**Which of the crystals that contain phosphorus has the wanted shear modulus?**

Here we search among 11 crystals that contain phosphorus for one with a shear modulus of 21.1 GPa, within 4.0 GPa. Each candidate is calculated in turn with AM05 in SIESTA. From earlier calculations, the mean nearest-neighbour distance of each candidate is already known, and the table below lists these values.

```
candidate           mean nearest-neighbour distance (Å)
CsMg4As2P (P4/mmm)                                2.802
AlB3P4 (P-43m)                                    2.060
LiLaCdP2 (Pmmm)                                   2.625
GaP (zinc blende)                                 2.370
CsK2P (Heusler)                                   3.519
Rb2Au6P2IBr (P3m1)                                2.611
NbP (P6_3/mmc)                                    2.431
Ga2SbP (P-4m2)                                    2.480
In4Sb3P (P-43m)                                   2.706
Y2PS (P4/mmm)                                     2.765
GaB3P4 (P-43m)                                    2.053
```

Previous results for crystals that contain phosphorus point to a simple trend, in which those with a larger mean nearest-neighbour distance mostly have a lower shear modulus. The choice of candidates follows this trend. Starting with Ga2SbP, we get 39.0 GPa. To bring the result down, we choose LiLaCdP2, whose mean nearest-neighbour distance is larger at 2.625 Å. The calculation gives 41.3 GPa. The rule of thumb fails for LiLaCdP2, whose result lies further from the target. So the mean nearest-neighbour distance is not all that counts. We continue. To bring the result down, we choose CsMg4As2P, whose mean nearest-neighbour distance is larger at 2.802 Å. The calculation gives 21.2 GPa. The value agrees with the target within the tolerance, and the search is complete after three runs.